For CuPd3 (Cmmm), the biaxial strain in the (001) plane is varied until the in-plane stress reaches 3.90 GPa, within 0.40 GPa. Each value comes from MEAM in LAMMPS 22 Jul 2025. Runs are only possible at the settings -1.6, -0.8, +0.8 and +1.6 %.

We start at +0.8 % and obtain 1.83 GPa. So far the result is too low. It is known that more stretching needs more tensile stress, so +1.6 % is the next setting to try. It gives 3.65 GPa. The result lies within the tolerance, and the search ends after two runs.